The task is to find which of 11 crystals that contain germanium has a minimum direct gap of 0.9 eV, within 0.1 eV. The minimum direct gap is calculated for one candidate at a time, with PBEsol in FLEUR. The crystal structures had been relaxed beforehand with a different method, LDA. What we know beforehand is the mean atomic mass of every candidate, listed here:

```
candidate           mean atomic mass (u)
SiGeO4 (Cmmm)                      27.45
SiGe2 (Pmn2_1)                     57.78
HfGeO4 (I-4m2)                     52.52
Zr2GeO6 (Immm)                     39.01
Si3Ge4Sn (P-43m)                   61.69
SiGe (zinc blende)                 50.36
TaAlGe2O6 (Fm-3m)                  44.92
SiGe (R-3m)                        50.36
GeSnTe2 (Cm)                      111.63
GeO2 (P4_2/mnm)                    34.88
ZrGe2SnO6 (P4/mmm)                 45.12
```

Since earlier results for crystals that contain germanium show that a higher mean atomic mass mostly comes with a smaller minimum direct gap, we choose the next candidate with this in mind.

The search starts with SiGe2, for which the result is 0.4 eV.

The result is too low, so we pick SiGe (R-3m), which has a lower mean atomic mass of 50.36 u. Its calculation gives 0.9 eV.

This is the crystal we were looking for, so the search ends here after two runs.